Which of these 13 crystals of four elements has a minimum direct gap of 1.99 eV, within 0.10 eV? We find out by calculating minimum direct gap for one candidate after another with rSCAN in GPAW. For the structures, we started from ones relaxed with PBEsol. What we do know up front is the mean atomic mass of every candidate:

| candidate | structure | mean atomic mass (u) |
|---|---|---|
| Al4SbAs2P | Cm | 51.3 |
| K2InAgCl6 | Fm-3m | 51.4 |
| KLaC2O6 | Cm | 29.8 |
| SiGeSnO6 | P2 | 35.0 |
| Sr2VGaO6 | Fm-3m | 39.2 |
| Ga4TeSeS2 | Pm | 68.7 |
| CdCu2SiSe4 | I-4 | 72.9 |
| In4TeSeS2 | Pm | 91.2 |
| GaIn2AsP2 | P3m1 | 72.7 |
| Al2GaSbP2 | I-4m2 | 51.2 |
| Al4TeSeS2 | Pm | 47.3 |
| SrCaLi2H6 | P4/mmm | 14.8 |
| NaLiNb2O6 | R3 | 31.2 |

For crystals of four elements, a higher mean atomic mass has mostly gone with a smaller minimum direct gap in earlier results, so that's a useful guide here.

We start with CdCu2SiSe4, and its minimum direct gap comes out at 0.85 eV. Since the result is below the target, we pick Al4SbAs2P with its lower mean atomic mass of 51.3 u. That gives 1.31 eV. From a straight line through the last two results, the target sits at about 19.4 u in mean atomic mass. Nearest of the remaining candidates is SrCaLi2H6 (14.8 u), which gives 2.08 eV. This crystal fits, and the search ends after three runs.